Here the target is a work function of 4.36 eV, within 0.08 eV. There are 9 films that contain bismuth to choose from. We work through them one at a time with PBE in Quantum ESPRESSO 7.5.

Earlier calculations give the mean nearest-neighbour distance of each candidate. They are listed below.

```
candidate        crystal structure                    film  mean nearest-neighbour distance (Å)
YBi(001)                 rock salt                  15.8 Å                               3.1193
PbBi(110)                   P4/mmm                   7.5 Å                               3.4478
KLi2Bi(0001)                     –   8 Å, K at the surface                               2.9862
AgBiS(010)                    Pnma                   8.8 Å                               2.4976
Ba3SrBi2(100)                 Immm                   8.0 Å                               3.6000
NiBi2(001)                    C2/m                  21.8 Å                               2.6853
Au3Bi(100)                    Pmmn                   4.6 Å                               2.8214
Fe2CuAuBi2(001)                  –  8 Å, Bi at the surface                               2.6975
PdBi2(001)                    C2/m                  22.4 Å                               2.8569
```

Earlier work on films that contain bismuth helps here. In those crystals, the work function mostly falls as the mean nearest-neighbour distance rises. So we pick candidates accordingly. The first candidate is KLi2Bi(0001). Its work function comes out at 1.78 eV. The result is below the target. We move to NiBi2(001), with a smaller mean nearest-neighbour distance of 2.6853 Å. Its result is 4.00 eV. The value falls short. We choose AgBiS(010) next, since its mean nearest-neighbour distance, 2.4976 Å, is smaller. It gives 4.46 eV. No match, then. The mean nearest-neighbour distance of the wanted crystal ought to lie between 2.4976 Å and 2.6853 Å. That follows from the results and from the rule that guided the search. Yet none of the remaining candidates has a mean nearest-neighbour distance in that range. The best result was for AgBiS(010): 4.46 eV.